**Searching crystals that contain zinc for a target isotopically pure lattice thermal conductivity at 300 K**

Which of 10 crystals that contain zinc has an isotopically pure lattice thermal conductivity at 300 K of 12.9 W/(m K), within 0.9 W/(m K)? We calculate the isotopically pure lattice thermal conductivity at 300 K for one candidate at a time with PBEsol in the unnamed plane-wave code. For each candidate the Debye temperature is already known from previous calculations, as shown below.

```
candidate    structure  elastic Debye temperature (K)
ZnCd3Te2Se2       P3m1                         182.62
MgZn5Se2S4        P3m1                         309.63
ZnBeS2          Pmc2_1                         474.97
ZnGaAgSe3           Cm                         229.13
ZnO           wurtzite                         391.39
Zn5CdSe2S4        P3m1                         294.17
MgZn5Se6          Pmm2                         265.23
MgZnCd2O4         Amm2                         304.04
Zn3TeS2           P3m1                         292.74
Zn2Cd2Te3Se       P3m1                         184.34
```

Earlier results for crystals that contain zinc show that those with a higher Debye temperature mostly have a higher isotopically pure lattice thermal conductivity at 300 K. This guides the choice of the next candidate.

Starting with Zn2Cd2Te3Se, we get 2.4 W/(m K).

This is too low, so the next candidate has a higher Debye temperature: ZnGaAgSe3, with 229.13 K. It gives 2.7 W/(m K).

We need a higher value and therefore a higher Debye temperature. The next candidate, Zn3TeS2 (292.74 K), yields 10.5 W/(m K).

A straight line through the last two results puts the target at a Debye temperature of about 312.31 K. Of those left, MgZn5Se2S4 comes nearest (309.63 K), and it gives 12.5 W/(m K).

This crystal is the one that was looked for, and the search ends.